For MgHgF4 (Cmmm), the biaxial strain in the (100) plane is sought at which the mean nearest-neighbour distance equals 2.060 Å within 0.002 Å. All runs use PBE in VASP. Runs exist for -1.6, -0.8, 0, +0.8 and +1.6 % only.

Starting at -1.6 % yields 2.048 Å. So far the result is too low, and stretching a crystal usually moves its atoms apart. The search therefore moves to 0 %, which gives 2.074 Å.

On a straight line through the previous two results the target falls at about -0.86 %. Running at -0.8 %, the nearest setting, gives 2.061 Å. That result meets the target of 2.060 Å within the tolerance, so no further runs are needed.